# Finding the pressure that gives ZnGeAsN (P3m1) the wanted mean nearest-neighbour distance

I am searching for the pressure that brings the mean nearest-neighbour distance of ZnGeAsN (P3m1) to 2.098 Å, within 0.002 Å. Each run is a PBE+D3 calculation in GPAW 26.7.0. For this, I am restricted to runs at 0, 2.5, 5 and 7.5 GPa.

First setting tried: 0 GPa. Result: 2.130 Å.

Result is too high. From physics, pressure usually brings the atoms closer together. Next I ran 2.5 GPa, and it gave 2.113 Å.

A straight line through the last two runs reaches the target at about 4.7 GPa. The nearest setting available is 5 GPa, which gives 2.099 Å.

Good enough: the result is within tolerance, and I made three runs in total.

Here are all the runs described above, in the order I made them.

| pressure (GPa) | mean nearest-neighbour distance (Å) |
|---|---|
| 0 | 2.130 |
| 2.5 | 2.113 |
| 5 | 2.099 |